The task is to find the biaxial strain in the (001) plane at which BaSr3O4 (Pm-3m) has a volume per atom of 19.13 Å³, to within 0.05 Å³. I use SevenNet-0 in SevenNet for the runs. Runs are possible at -2, -1, 0, +1 and +2 %, and at no settings outside this list.

The first run, at 0 %, gives 18.91 Å³.

So far the result has been too low. Stretching a crystal usually gives it more volume, which is why I chose +1 % for the next run. The result was 19.15 Å³. This result is close enough to the target of 19.13 Å³, and I end the search after two runs.